This section determines, by PBEsol calculations in the unnamed code, the share of As replaced by P for which the volume per atom of ThAsTe (P4/nmm) is 25.634 Å³, within 0.050 Å³. Calculations can be carried out only at the following settings: 0, 25, 50, 75 and 100 %.

A first calculation at 100 % gives a value of 25.339 Å³.

The value from the first run was too low, and that run already used an extreme setting. So the search can only go one way. 75 % comes next and gives 25.615 Å³. This result lies within the tolerance, and the search ended.